**Setting the minimum optical phonon frequency of LaCuSeO (P4/nmm) by biaxial strain in the (001) plane**

The minimum optical phonon frequency of LaCuSeO (P4/nmm) depends on the biaxial strain in the (001) plane. Target: 62.17 cm⁻¹, tolerance 0.70 cm⁻¹. Each run is a PBEsol calculation in VASP. The calculations cover -2.4, -1.6, -0.8 and 0 %. No other settings are available.

First run, at 0 %: 57.43 cm⁻¹. Too low on the first run, which used an end setting. The remaining settings all lie on one side. Next: −0.8 %. Result: 61.79 cm⁻¹. This is within the tolerance. The search ends after two runs.